**Finding the right share of Mg replaced by Ti for a chosen elastic constant C13 in MgB2 (P6/mmm)**

The aim is to find the share of Mg replaced by Ti that gives MgB2 (P6/mmm) an elastic constant C13 of 36 GPa, within 7 GPa. This is worked out with a series of calculations using PET-OMAD-S in UPET. Runs are possible at 0, 25, 75 and 100 %, and at no other settings.

To begin with, a run at 25 % gives 49 GPa.

That is too high, and a single run does not show which way to go, so the next run is at 75 %. It gives 72 GPa.

That step went the wrong way, so the next run is on the other side, at 0 %. It gives 16 GPa.

The target of 36 GPa turns out to lie in a gap between two neighbouring settings, 0 % and 25 %. Neither result is within the tolerance, so no setting qualifies. The closer one is 25 %, with 49 GPa, and a straight-line estimate between them places the target at about 15 %.

Here is the full list of runs, set out in the order in which they were made.

```json
[
  {"share replaced (%)": 25, "C13 (GPa)": 49},
  {"share replaced (%)": 75, "C13 (GPa)": 72},
  {"share replaced (%)": 0, "C13 (GPa)": 16}
]
```